**Biaxial strain in the (001) plane required for a target density in GaSb (zinc blende)**

Calculations with PW91 in GPAW 26.7.0 are used to find the biaxial strain in the (001) plane at which GaSb (zinc blende) has a density of 5.30 g/cm³, within 0.02 g/cm³. Runs are restricted to 0, +1.5, +3 and +4.5 %.

A value of 5.33 g/cm³ results from the initial run at 0 %.

The value obtained so far is too high. Since stretching a crystal usually lowers its density, +1.5 % was run next, and 5.25 g/cm³ was obtained. 5.30 g/cm³ is bracketed by the results for 0 % and +1.5 %, two neighbouring settings, but neither result is within the tolerance, so no setting is found. The nearest result, 5.33 g/cm³, was obtained for 0 %. Interpolation along a straight line between the two gives about +0.6 %.